### Search over strain along [001] under uniaxial stress for a target density of states near the Fermi level of CdO (rock salt)

This section records a search for the strain along [001] under uniaxial stress at which the density of states near the Fermi level of CdO (rock salt) equals 0.221 states/eV per atom to within 0.008 states/eV per atom. All runs used WC+SOC in FLEUR. All calculations start from structures that I relaxed earlier with r2SCAN. Calculations are possible at -4.5, -3, -1.5 and 0 % only, and at no other setting.

I started at −4.5 %, which gives 0.138 states/eV per atom. At the extreme setting used first, the result was too low. I therefore turned to the remaining side and ran −1.5 %, which gives 0.203 states/eV per atom. The linear estimate from the last two runs is about −0.7 %. I used 0 %, the nearest setting available, and it gives 0.242 states/eV per atom. The target of 0.221 states/eV per atom lies between the results for −1.5 % and 0 %, two neighbouring settings, but neither result is within the tolerance. The closer of the two is −1.5 %, with 0.203 states/eV per atom. A straight line between the two results reaches 0.221 states/eV per atom at about −0.8 %.

For reference, I give every run in the table below, in the order of calculation.

| strain (%) | DOS within 0.2 eV of the Fermi level (states/eV per atom) |
|---|---|
| −4.5 | 0.138 |
| −1.5 | 0.203 |
| 0 | 0.242 |